Finding a target effective hole mass among crystals that contain aluminium

This search goes through 14 crystals that contain aluminium to find an effective hole mass of 0.94 mₑ, within 0.03 mₑ. We calculate the effective hole mass with LDA in FLEUR for one crystal at a time. A relaxation with PBEsol precedes these calculations and supplies the structures.

For each candidate, the minimum direct gap is already known from earlier calculations:

```
candidate     structure  minimum direct gap (eV)
AlP         zinc blende                      3.1
Al3AsP2            P3m1                      2.3
GaAl3N4           P-43m                      3.4
YAlO3              R-3c                      5.1
Al3GaAs2P2         P3m1                      1.2
Y2AlInN4           P2/m                      1.5
YAlO3              Imma                      4.3
Al2InSb3           P3m1                      0.5
AlBP2             P-4m2                      0.6
YAlO3              P3m1                      3.1
Sc2AlGaN4           R3m                      1.3
Al3SbAs2           P3m1                      0.6
ScAlN2           P4/mmm                      0.6
Al3As2P            P3m1                      2.0
```

Earlier results for crystals that contain aluminium show that those with a larger minimum direct gap mostly have a larger effective hole mass, and this guides the choice of the next candidate.

A first calculation for Y2AlInN4 yields 0.79 mₑ. Since the value is too low, we choose Al3AsP2, with a larger minimum direct gap of 2.3 eV. The calculation gives 0.30 mₑ. With Al3AsP2, the result departs from the target despite the rule of thumb, so the minimum direct gap alone does not settle it. Since the value is too low, we choose YAlO3 (R-3c), with a larger minimum direct gap of 5.1 eV. The calculation gives 0.94 mₑ. This crystal is therefore the one the search looks for.